## Tuning the density of CdO (rock salt) through the share of Cd replaced by Hg

For CdO (rock salt), the share of Cd replaced by Hg is varied until the density reaches 8.865 g/cm³ within 0.200 g/cm³, with each run calculated by rMS-RPBEl in VASP. At settings other than 0, 25, 50, 75 and 100 %, no runs could be done.

We start at 75 %, which gives 11.095 g/cm³. The value is too high. Since a single run does not show the direction, a second run follows at 50 %, giving 10.046 g/cm³.

A linear estimate from the last two runs puts the target at about 22 %, so the next run is at 25 %, the nearest setting available. It gives 8.964 g/cm³. The difference from the target is within the tolerance, and the search was complete after three runs.